## Screening crystals of three elements for a given shear modulus

Target: a shear modulus of 46.1 GPa, within 3.0 GPa. Candidates: 11 crystals of three elements. Method: PET-OMat-S in UPET, one candidate per run.

From earlier calculations, the mean nearest-neighbour distance is known for each candidate. The values are:

| candidate | mean nearest-neighbour distance (Å) |
|---|---|
| AlNi2Cu3 (Pm) | 2.499 |
| CuAgSn2 (P-3m1) | 2.717 |
| LaMn4In8 (I4/mmm) | 2.824 |
| NbAlCo2 (P4/mmm) | 2.525 |
| Ta3Nb5C8 (P3m1) | 2.275 |
| NaNbS2 (P6_3/mmc) | 2.596 |
| NiAg2Sn (Pm) | 2.717 |
| FeNi3Si2 (Amm2) | 2.354 |
| Al2CoNi (R3m) | 2.453 |
| Al3CuRu2 (P4/mmm) | 2.565 |
| CoNiCu2 (Pmm2) | 2.483 |

Previous results on crystals of three elements indicate that the shear modulus is mostly lower when the mean nearest-neighbour distance is larger. This trend directs the search. For CoNiCu2, the first candidate, the shear modulus is 67.4 GPa. Since the value is above the target, the search moves to a larger mean nearest-neighbour distance. NaNbS2, at 2.596 Å, yields 44.7 GPa. This matches 46.1 GPa within the tolerance. The search ends here.